This search looks among 12 crystals that contain nitrogen for one whose effective hole mass equals 0.42 mₑ, within 0.03 mₑ. Candidates are calculated one after the other with mBJ in VASP. Before these calculations, the structures had been relaxed with a different method, PBEsol. Before the search begins, the band gap of each candidate is taken from earlier calculations and listed in the table that follows.

```
candidate,band gap (eV)
Ca12As3PN4 (Pm),1.70
Sc4Al3GaN8 (Pm),1.65
ScAlInN3 (C2/m),2.83
Sc2GaN3 (I4/mmm),1.45
YScAl2N4 (P2/m),1.60
Al2Ga2InN5 (R3m),1.90
Si2N2O (Cmc2_1),6.78
LiGeNO (Pca2_1),4.99
Sc4InN5 (C2/m),1.67
InBN2 (R3m),1.55
AlGa2B3N6 (Cm),4.25
Sc2AlInN4 (I-4m2),2.24
```

Among crystals that contain nitrogen, a larger band gap has mostly gone with a larger effective hole mass in earlier results. This trend guides the choice of candidates.

For the first candidate, InBN2, the calculation gives 0.50 mₑ.

The result is above the target. The search therefore moves to a crystal with a smaller band gap, Sc2GaN3 (1.45 eV), which gives 0.42 mₑ.

This crystal is the one that was looked for, so the search ends here.